This entry determines the biaxial strain in the (0001) plane at which the minimum direct gap of Al3InO6 (R3) reaches 3.85 eV, within 0.03 eV, using PBEsol calculations in VASP 6.6.1. Of all possible settings, only -1.2, 0, +1.2 and +2.4 % are covered by calculations.

At 0 %, the starting point, the result is 3.72 eV. This is too low. A single run does not show which way to go, so a second run is made at +1.2 %. It gives 3.57 eV. Drawing a straight line through the two latest results puts the target near -1.0 %. At -1.2 %, the nearest setting, the result is 3.84 eV. The search is complete after three runs, since the result lies within the tolerance.

In the table that follows, each run is given in the order it was carried out.

```
strain (%)  minimum direct gap (eV)
0                              3.72
1.2                            3.57
-1.2                           3.84
```